Ag3Sb (Pmm2): finding the right strain along [001] under uniaxial stress for a target volume per atom

At which strain along [001] under uniaxial stress does the volume per atom of Ag3Sb (Pmm2) come to 19.41 Å³, give or take 0.01 Å³? We answer this with r2SCAN+rVV10 runs in VASP. The available settings are limited to -2, -1, 0, +1 and +2 %, and the answer must be sought among these.

Starting point 0 %, result 19.38 Å³. +1 % is the next setting to try, since the current value is too low and stretching a crystal usually gives it more volume. It comes out at 19.41 Å³. This falls within the tolerance of the target, and the search ends after two runs.